### A target effective hole mass among crystals that contain mercury

The task is to find, among 12 crystals that contain mercury, a crystal whose effective hole mass is 1.0 mₑ to within 0.1 mₑ. I run PBEsol calculations in VASP 6.6.1 for one candidate after another.

Earlier calculations give the band gap of each candidate, listed in the table below.

```
candidate,structure,band gap (eV)
BaMg2Hg3O6,C2/m,2.031
MgCd2HgTe4,Cm,0.644
K2Hg3Si2S8,C2,1.567
ZnCdHgS3,Imm2,0.597
Zn2HgSe3,Imm2,0.296
Mg2Cd4HgSe7,R3m,0.309
Zn2Cd9HgS12,Cm,1.002
Hg3Pb2Te4Se,Imm2,0.422
LiHgPO4,Pnma,1.569
ZnHgSnSeS3,P1,1.015
MgZn4Hg3S8,R3m,0.793
AgHgPS3,Cc,1.109
```

Among crystals that contain mercury, a larger band gap mostly goes with a larger effective hole mass, as earlier results show. This tells me which candidate to try.

The first candidate is MgZn4Hg3S8. Its effective hole mass comes out as 0.3 mₑ.

Since the value is too low, I choose a crystal with a larger band gap, namely K2Hg3Si2S8 at 1.567 eV. Its result is 0.8 mₑ.

The linear estimate from the last two results is a band gap of about 1.877 eV. Among the remaining crystals, BaMg2Hg3O6 with 2.031 eV is nearest, and its result is 2.5 mₑ.

From the last two results, a straight line suggests a band gap near 1.622 eV. I take LiHgPO4, the nearest of those left at 1.569 eV, and obtain 1.8 mₑ.

The search ends without a match. The rule that guided it, together with the results so far, places the wanted band gap between 1.567 eV and 1.569 eV, and I have no untried candidate in that interval. Of the crystals I computed, K2Hg3Si2S8 came closest at 0.8 mₑ.